Finding the pressure that gives HfSiC2 (P6_3mc) a chosen density

Using PBEsol in VASP 6.6.1, we look for the pressure that brings the density of HfSiC2 (P6_3mc) to 7.78 g/cm³, with a tolerance of 0.02 g/cm³. The available settings are limited to 0, 2.5, 5, 7.5 and 10 GPa.

Our first try is at 0 GPa, which gives 7.38 g/cm³. Our current value is too low, and pressure raises the density. The search therefore moves to 2.5 GPa, which gives 7.48 g/cm³. From a straight line through the previous two runs, the estimate is about 10.0 GPa. The next run is at 10 GPa, as near to it as we can get, giving 7.77 g/cm³. This lies within the tolerance around the target of 7.78 g/cm³, and the search stops after three runs.

For reference, here are all of these runs again, in the order they were carried out.

```
pressure (GPa)	density (g/cm³)
0	7.38
2.5	7.48
10	7.77
```